Which of the crystals that contain germanium has the wanted formation energy

We look for a formation energy of -0.730 eV/atom, within 0.080 eV/atom, among 13 crystals that contain germanium. Each candidate gets its own PBEsol calculation in VASP.

Earlier calculations give the volume per atom for each candidate. The values are listed below.

```
candidate            volume per atom (Å³)
Co3Mo3SiGe2 (P-6)                   12.85
Zr2TaGe2C (P3m1)                    18.87
Si3GeSn2P8 (Pm)                     23.69
LaSiGe (P6_3/mmc)                   22.10
GeBiSbS4 (I-4m2)                    23.09
SiGeSn2O8 (Cmmm)                    10.36
ZnAu2GeSe2S2 (Fmm2)                 22.38
Ge4Sn (I-4m2)                       25.08
Si3Ge3Sn4 (R3m)                     26.36
NiIrGe2 (Pmn2_1)                    14.43
TlAgGeF6 (F-43m)                    16.77
WSiGe2O8 (P3)                       20.22
V2GeC (P6_3/mmc)                    11.55
```

Earlier work on crystals that contain germanium links volume per atom to formation energy. A larger volume per atom mostly comes with a higher formation energy. The choice of candidates follows this.

1. The search begins with Si3Ge3Sn4. The result is 0.125 eV/atom.
2. The result is above the target, so we pick a crystal with a smaller volume per atom. This is WSiGe2O8, with 20.22 Å³. It yields -1.920 eV/atom.
3. A straight line through the last two results puts the target at a volume per atom of about 23.79 Å³. Of the remaining candidates, Si3GeSn2P8 comes nearest, at 23.69 Å³. It gives 0.035 eV/atom.
4. A linear estimate from the last two results points to a volume per atom of about 22.33 Å³. The closest candidate left is ZnAu2GeSe2S2, with 22.38 Å³. Its result is -0.187 eV/atom.
5. Too high. Next comes LaSiGe, whose volume per atom is smaller at 22.10 Å³. Its result is -0.676 eV/atom.

This crystal meets the target. No further candidates are needed.